Finding a crystal of the right density among crystals that contain nickel

Among 14 crystals that contain nickel, we look for one whose density is 11.18 g/cm³, allowing 0.30 g/cm³. Each candidate's density is calculated in turn using PET-OMat-S in UPET 0.3.1.

For each candidate, the mean atomic mass is known in advance, as the following table shows.

| candidate | structure | mean atomic mass (u) |
|---|---|---|
| ZrNbNi2 | Pm | 75.4 |
| CoNiCuMo | I-4m2 | 69.3 |
| NiPdTe2Se2 | P2/m | 96.4 |
| NiRhRu2 | Pmmm | 90.9 |
| Al5Ni | C2/m | 32.3 |
| Co2NiCu3 | P-3m1 | 61.2 |
| FeCoNi6 | R-3m | 58.4 |
| Li2AlNiO4 | C2/m | 20.4 |
| Ti3NiPd4Si8 | Pm | 53.3 |
| Fe3Ni5 | P2/m | 57.6 |
| NiPt2Rh | P3m1 | 137.9 |
| ZnAl2FeNi2 | Pm | 48.8 |
| NiCuAg | P3m1 | 76.7 |
| AlNiPt | P3m1 | 93.6 |

To decide which candidate to try, we rely on earlier results for crystals that contain nickel, in which those with a higher mean atomic mass mostly also have a higher density.

Beginning with NiPt2Rh, we find a density of 16.01 g/cm³. The result is too high, so we pick AlNiPt, which has a lower mean atomic mass of 93.6 u. Its calculation gives 11.38 g/cm³. This is the crystal we were looking for, so the search ends here after two runs.